**Finding the pressure at which AlB7N8 (P-6m2) reaches a given effective electron mass**

At which pressure does AlB7N8 (P-6m2) have an effective electron mass of 0.607 mₑ, within 0.010 mₑ? The calculations below, done with PBE+D3(BJ) in Quantum ESPRESSO 7.5, answer this. Settings other than 0, 1.5, 3 and 6 GPa cannot be run.

The first setting is 0 GPa. The result is 0.701 mₑ. With the first run at the limit of the range giving a value that was too high, every remaining setting lies on one side of it. Next in line was 1.5 GPa, which gave 0.603 mₑ. That is within the tolerance of the target, so the search ends here.